Which of these 11 crystals that contain nitrogen has a band gap of 3.42 eV, within 0.10 eV? We'll check them one by one, using AM05 in Quantum ESPRESSO. The structures weren't relaxed with the same method. That was done beforehand with PBEsol.

What we know going in is the mean atomic mass of every candidate:

```
candidate          mean atomic mass (u)
GaBN2 (P3m1)                      27.14
B3SbAs2N2 (P3m1)                  41.51
In3AsPN (Imm2)                    77.39
Al2GaInN4 (P2/m)                  36.82
TiNbCN (P3m1)                     41.70
Al2GaB3N6 (P31m)                  20.01
ScAl2GaN4 (P-42m)                 28.08
Sc5In3N8 (Cmm2)                   42.58
TiVCN (P3m1)                      31.21
Y3AlN4 (P-43m)                    43.72
Hf5GeN8 (F-43m)                   76.94
```

Here is a useful trend. Among crystals that contain nitrogen, when the mean atomic mass is higher, the band gap is mostly smaller. Earlier results show this. We follow it.

Let's begin with In3AsPN. We get 0.00 eV. Too low. So next we want a lower mean atomic mass. That's TiVCN, at 31.21 u. It gives 0.00 eV. The value is too low, so we move to a lower mean atomic mass. We take Al2GaB3N6 (20.01 u) and get 3.87 eV. Linear estimate: a mean atomic mass of about 21.31 u. Closest remaining: GaBN2, at 27.14 u. Value: 3.35 eV. That does it. The value for GaBN2 is 3.35 eV, within range of 3.42 eV.